## The density of Bi2SeO2 (I4/mmm) as a function of share of Bi replaced by Sc, with a search for a target value

At which share of Bi replaced by Sc does the density of Bi2SeO2 (I4/mmm) reach 6.23 g/cm³, within 0.30 g/cm³? I answer this with PBEsol calculations in the unnamed code. The available settings are 0, 25, 50, 75 and 100 %, and I have no runs between them.

The first run, at 25 %, gives 8.52 g/cm³. This is above the target, and one run does not show which way to move. A second run at 50 % gives 7.29 g/cm³.

A linear estimate gives about 72 %. The nearest setting to that is 75 %, where the result is 6.06 g/cm³. This falls within the tolerance, so I ended the search.